The study seeks the thickness of a film with (11-20) faces at which Zn3HgS4 (P3m1) has a band gap of 1.878 eV, within 0.040 eV. We run PBEsol in VASP to find it. Runs are available at 3.9, 5.8, 7.7 and 9.6 Å and at no other setting.

We start at 3.9 Å and obtain 2.525 eV.

The opening run at the edge of the range returns a value above the target. That leaves settings on one side only, and 7.7 Å comes next, with a result of 1.885 eV. With this the search reaches 1.878 eV within the tolerance and stops.